The aim here is to find the biaxial strain in the (10-10) plane at which Mg (hcp) has a minimum optical phonon frequency of 134.6 cm⁻¹, to within 1.0 cm⁻¹. The runs were done with PBEsol in VASP. Calculations are available only at the following settings: -1.5, 0, +1.5 and +3 %.

At +1.5 %, the starting point, the result is 121.5 cm⁻¹.

The value is below the target. With only one point the direction is not yet known, so we tried 0 % next and got 131.6 cm⁻¹.

Still short of the target, though in the right direction. A run further along, at −1.5 %, yields 134.8 cm⁻¹.

That is close enough to the target of 134.6 cm⁻¹, and the search ends.

By interpolation between the runs, the value would equal 134.6 cm⁻¹ at roughly −1.41 %.